**Search for a target minimum direct gap among crystals that contain silicon**

For 9 crystals that contain silicon, the question is which one reaches a minimum direct gap of 2.14 eV within 0.10 eV. One candidate after another is calculated with LDA, using VASP 6.6.1. The crystal structures were relaxed beforehand with r2SCAN.

Each candidate's mean atomic mass, known beforehand, is given in the following table.

```
candidate      structure  mean atomic mass (u)
Y2Si2O7           P2_1/c                    31
Si3SnO8             C2/m                    28
SiGeSn4O8           P3m1                    50
Zn2SiSnO6             R3                    37
TiSiO4            P6_3mc                    23
SiGe5              I-4m2                    65
Mg2Si       antifluorite                    26
Si7Ge                 Pm                    34
ScGaSiGeO7            P1                    30
```

Previous results show a trend within crystals that contain silicon: a higher mean atomic mass mostly goes with a smaller minimum direct gap. The search uses this to choose. Calculation begins with SiGe5, which gives 0.36 eV. Because the last result is too low, SiGeSn4O8 is chosen next for its lower mean atomic mass, 50 u. It yields 1.50 eV. The last two results, on a straight line, point to a mean atomic mass near 42 u. Among the candidates not yet calculated, Zn2SiSnO6 (37 u) lies nearest and gives 2.18 eV. With this value inside the tolerance, the search is complete after three runs.